### A search for a given effective electron mass among crystals of space group Pm

Task: among 11 crystals of space group Pm, find one with an effective electron mass of 0.365 mₑ, within 0.020 mₑ. Each candidate is calculated separately with PBE+D3 in SIESTA.

Before starting, look at the band gap of the candidates, which earlier calculations provide:

```
candidate     band gap (eV)
BiSb3Te2Se4            0.32
Cd2Bi2BrClO4           2.78
Al8Te3Se3S2            1.03
Sb4SeS3I4              1.32
Ga3In5Se5S3            0.46
KNaH2O2                2.94
Ga3AlN4                2.34
Mg4TeS3                2.14
CsNaH2O2               2.51
Cd3HgSeS3              0.58
Ga8Te3Se3S2            0.50
```

For crystals of space group Pm, the band gap and the effective electron mass mostly rise together in earlier results, with a larger band gap going with a larger effective electron mass. The choice below follows this.

We start with BiSb3Te2Se4. Its effective electron mass comes out as 0.120 mₑ.

Too low. A larger band gap is needed, so Sb4SeS3I4 (1.32 eV) is next, giving 0.371 mₑ.

That is close enough to 0.365 mₑ: Sb4SeS3I4 gives 0.371 mₑ, and two runs were needed.